You wanted to know at which pressure Ba3Ti2TaO9 (P4/mmm) has a mean nearest-neighbour distance of 2.146 Å, to within 0.001 Å. I ran r2SCAN in VASP 6.6.1 at several settings to find out. Only 0, 3, 6 and 9 GPa are available as settings for these runs.

The first run, at 0 GPa, gave 2.156 Å. With the current value too high, and given that pressure usually brings the atoms closer together, the sensible next step was 3 GPa. It produced 2.146 Å. With that, the target of 2.146 Å is met within the tolerance, and the search is done.